# Which biaxial strain in the (001) plane gives NbTeF2 (P4/mmm) the wanted Fermi velocity

Finding the biaxial strain in the (001) plane at which the Fermi velocity of NbTeF2 (P4/mmm) is 4.35 ×10⁵ m/s, within 0.02 ×10⁵ m/s, took several PBEsol calculations in FLEUR, which I describe below. I should add that I can only run the calculations at 0, +1.2, +2.4 and +3.6 % and at nothing in between.

I started at 0 % and got 4.66 ×10⁵ m/s. Because the run at the end of the range already gave too high a value, the remaining candidates all lay on one side of it. Of those, +1.2 % was next, and it gave 4.52 ×10⁵ m/s. A linear estimate from the last two runs gives roughly +2.7 %, and since +2.4 % is the nearest available setting, I ran that and obtained 4.36 ×10⁵ m/s. Since this lies within the tolerance, the search was complete after three runs.